To find a crystal among 10 crystals that contain germanium with a maximum zone-centre phonon frequency without LO shift of 306 cm⁻¹, within 10 cm⁻¹, the candidates were calculated one by one with PET-OMat-S, using UPET 0.3.1. The table below gives the mean atomic mass of every candidate, which was known beforehand.

| candidate | mean atomic mass (u) |
|---|---|
| PtGe3Te2SeS (Pm) | 97.4 |
| Ag4SiGeS6 (P1) | 60.4 |
| Si2Ge3Sn (P3m1) | 65.5 |
| PdIrGe2 (P2_1) | 111.0 |
| CoIrSiGe (Pmm2) | 88.0 |
| VCo6Si3Ge3 (P6mm) | 54.4 |
| Ti3W3SiGe2 (P-62m) | 96.5 |
| SiGeSn2 (Cm) | 84.5 |
| TaNiGe2 (I4/mmm) | 96.2 |
| Co2Ni2Si3Ge (Pm) | 49.0 |

Earlier results for crystals that contain germanium showed that those with a higher mean atomic mass mostly had a lower maximum zone-centre phonon frequency without LO shift, and this guided the choice of candidates.

The first candidate was Ti3W3SiGe2, whose maximum zone-centre phonon frequency without LO shift came out as 469 cm⁻¹.

This was too high, so a crystal with a higher mean atomic mass was tried next: PdIrGe2, with a mean atomic mass of 111.0 u. It gave 204 cm⁻¹.

Since the result was too low, the next candidate was chosen with a lower mean atomic mass. This was PtGe3Te2SeS (97.4 u), which gave 234 cm⁻¹.

The closest value obtained was 234 cm⁻¹, for PtGe3Te2SeS. The results up to that point, read together with the rule used to choose candidates, indicated that the wanted crystal would have a mean atomic mass between 96.5 u and 97.4 u. Because no remaining candidate had a mean atomic mass within that range, the search was concluded after three runs without a match.